We want the share of Ge replaced by Se at which GeO2 (rutile) has a gap between filled and empty levels of 1.95 eV, to within 0.01 eV. The runs below use LDA in CP2K. Keep in mind that the calculations are available at 0, 6.25, 12.5 and 25 % and at no other settings.

Run 1 is at 12.5 % and yields 1.85 eV. Too low. One run is not enough to know which way to go, so the next run is at 6.25 %. It gives 1.95 eV. That result is close enough to the target, and the search ends.